### Finding a crystal with a chosen electron affinity among films that contain antimony

The question is which of 13 films that contain antimony has an electron affinity of 4.396 eV, within 0.030 eV. The electron affinity is calculated with PBE in VASP, one candidate at a time.

The band gap of every candidate is available from previous calculations, listed below.

```
candidate            crystal structure                    film  band gap (eV)
Al8BiSbAs4P2(11-20)                  –  8 Å, Bi at the surface          0.917
Al2SbAs(100)                     P-4m2                  10.6 Å          0.477
AlIn4SbP4(010)                      Cm                   8.4 Å          1.265
MgSiSb2(010)                    Pna2_1                  13.5 Å          0.788
In3Sb2As(100)                     Imm2                   9.2 Å          0.726
ZnSb(001)                         Pbca                  12.3 Å          0.283
AlGaSbP(11-20)                     R3m                   6.2 Å          0.192
AlGa3Sb2As2(11-20)                P3m1                   6.3 Å          0.493
Al2InSb2As(010)                     Cm                   8.7 Å          0.931
In2Sb2Te5Se(010)                    Cm                   8.5 Å          1.230
Ga3SbAs2(11-20)                   P3m1                   6.3 Å          0.291
Sb4Te3Se3(010)                    C2/m                   4.2 Å          1.508
InSb(110)                  zinc blende                  11.7 Å          0.499
```

For films that contain antimony, previous results suggest that the band gap and the electron affinity tend to move in opposite directions. So a candidate with a larger band gap is likely to have a smaller electron affinity.

1. I started with In2Sb2Te5Se(010), which gives 3.964 eV.
2. That is too low, so the next candidate should have a smaller band gap: In3Sb2As(100), with 0.726 eV. It gives 3.953 eV.
3. With In3Sb2As(100) the value went the wrong way, which shows that the band gap is not the only factor. We are below the target, so I chose AlGaSbP(11-20), which has a smaller band gap (0.192 eV). The calculation gives 4.837 eV.
4. Drawing a straight line through the last two points, the target sits near a band gap of 0.458 eV. The closest remaining crystal is Al2SbAs(100), at 0.477 eV, which gives 4.390 eV.

So this crystal is the one, found after four runs.